### Searching crystals that contain indium for a wanted band gap

The task is to find, among 10 crystals that contain indium, a crystal with a band gap of 1.055 eV give or take 0.040 eV. We work through the candidates one by one, using PBE in VASP 6.6.1. Earlier calculations provide the mean nearest-neighbour distance of every candidate, as listed here.

```
candidate,structure,mean nearest-neighbour distance (Å)
AlGaIn6P8,Amm2,2.57
In7Sb3As3P,Imm2,2.72
Sc2GaInN4,P2/m,2.24
La2In3Sn2Pb,Pmmm,3.37
AlIn3N4,Cmmm,2.21
Mn2In8CuAg,P422,2.83
GaIn2SbP2,P3m1,2.58
Al3InSb4,R3m,2.71
LaIn2N3,P-3m1,2.44
Ga3InP4,P-43m,2.42
```

When choosing among crystals that contain indium, it helps that a larger mean nearest-neighbour distance has mostly gone with a smaller band gap in earlier results for such crystals. We let this guide the search.

Our first calculation is for Sc2GaInN4, with a result of 1.586 eV.

The result is above the target. We therefore move to a larger mean nearest-neighbour distance and try GaIn2SbP2 (2.58 Å), which gives 0.000 eV.

Drawing a straight line through the last two results, we expect the target near a mean nearest-neighbour distance of 2.35 Å. The closest remaining candidate is Ga3InP4, at 2.42 Å, which gives 1.048 eV.

This crystal matches the target of 1.055 eV, so the search ends after three runs.